The question is at which share of Mo replaced by W the formation energy of ZrMo2N3 (Cmc2_1) reaches −0.81 eV/atom, within 0.01 eV/atom. I answered it with r2SCAN calculations in VASP 6.6.1. The set of possible settings is fixed: 0, 25, 50, 75 and 100 %.

I started at 0 %, which gives −0.90 eV/atom. The opening run was at the limit of the settings and gave too low a value. All other settings are therefore on the same side, and 50 % came next. It returned −0.81 eV/atom. With this result inside the tolerance, the search is complete after two runs.